The task is to find, among 11 films that contain antimony, one with a maximum atomic spin moment of 3.71 μB within 0.08 μB. Candidates are calculated one by one with PBE in VASP 6.6.1.

Each candidate's density of states near the Fermi level, as found in earlier calculations, appears in the table below.

```json
[
  {"candidate": "Mn4Al2SbAs(100)", "crystal structure": "–", "film": "10 Å, As at the surface", "DOS within 0.2 eV of the Fermi level (states/eV per atom)": 0.656},
  {"candidate": "CaFe2SbP(101)", "crystal structure": "–", "film": "7 Å, Sb at the surface", "DOS within 0.2 eV of the Fermi level (states/eV per atom)": 0.768},
  {"candidate": "Mn4Al2BiSb(100)", "crystal structure": "–", "film": "10 Å, Bi at the surface", "DOS within 0.2 eV of the Fermi level (states/eV per atom)": 0.749},
  {"candidate": "MnSb4(110)", "crystal structure": "C2/m", "film": "7.9 Å", "DOS within 0.2 eV of the Fermi level (states/eV per atom)": 0.547},
  {"candidate": "Fe3Ni2Sb10(001)", "crystal structure": "–", "film": "8 Å, Ni at the surface", "DOS within 0.2 eV of the Fermi level (states/eV per atom)": 0.887},
  {"candidate": "Cr2SbAs(11-20)", "crystal structure": "P-6m2", "film": "7.6 Å", "DOS within 0.2 eV of the Fermi level (states/eV per atom)": 0.633},
  {"candidate": "MnPtSb(110)", "crystal structure": "half-Heusler", "film": "8.8 Å", "DOS within 0.2 eV of the Fermi level (states/eV per atom)": 0.382},
  {"candidate": "TiMnSbAs(11-20)", "crystal structure": "P3m1", "film": "3.7 Å", "DOS within 0.2 eV of the Fermi level (states/eV per atom)": 0.490},
  {"candidate": "Mn3Cu2Pt5Sb5(110)", "crystal structure": "–", "film": "11 Å, Cu at the surface", "DOS within 0.2 eV of the Fermi level (states/eV per atom)": 0.442},
  {"candidate": "Fe3Sn2Sb4(010)", "crystal structure": "–", "film": "10 Å, Sn at the surface", "DOS within 0.2 eV of the Fermi level (states/eV per atom)": 0.918},
  {"candidate": "Cr3GeSb2(10-10)", "crystal structure": "–", "film": "10 Å, Ge at the surface", "DOS within 0.2 eV of the Fermi level (states/eV per atom)": 0.635}
]
```

Earlier results for films that contain antimony show that those with a higher density of states near the Fermi level mostly have a smaller maximum atomic spin moment. This guides the choice among the candidates. Starting with MnPtSb(110), the result is 3.97 μB. This is too high, so the next candidate has a higher density of states near the Fermi level: Mn3Cu2Pt5Sb5(110), at 0.442 states/eV per atom. It gives 3.94 μB. Drawing a straight line through the last two results gives a density of states near the Fermi level of about 0.902 states/eV per atom. Fe3Ni2Sb10(001), with 0.887 states/eV per atom, lies nearest and yields 1.56 μB. By a linear estimate, the target lies at a density of states near the Fermi level of about 0.485 states/eV per atom. The next candidate is TiMnSbAs(11-20), nearest at 0.490 states/eV per atom, with a result of 3.70 μB. The result lies within the tolerance, so this crystal is the one sought. The search took four runs.